The task: find the pressure that gives Sr2ZrSnO6 (P4/mmm) a mean nearest-neighbour distance of 2.2045 Å, within 0.0020 Å. We use PBE in VASP 6.6.1. Only the settings 0, 3, 6 and 9 GPa are available for a run, and the search stays within them.

At 0 GPa, the first calculation yields 2.2311 Å. So far the value is too high. We know that pressure usually brings the atoms closer together. This points to 3 GPa as the next setting, and it yields 2.2170 Å. The last two runs, joined by a straight line, point to about 5.7 GPa. At 6 GPa, the nearest available setting, we find 2.2040 Å. The result falls within the tolerance, which completes the search.